Finding the biaxial strain in the (001) plane that gives SrClF (P4/nmm) its wanted volume per atom

For SrClF (P4/nmm), we search for the biaxial strain in the (001) plane that yields a volume per atom of 20.28 Å³ within 0.04 Å³, running PET-MAD-S 1.6 calculations in UPET. We restrict the runs to -2.4, -1.2, 0, +1.2 and +2.4 %, and no intermediate settings are computed.

A first run at 0 % returns 19.86 Å³.
The current result is too low, and stretching a crystal usually gives it more volume. The next run therefore uses +2.4 % and yields 20.26 Å³.
The value now falls within the tolerance, which ends the search after two runs.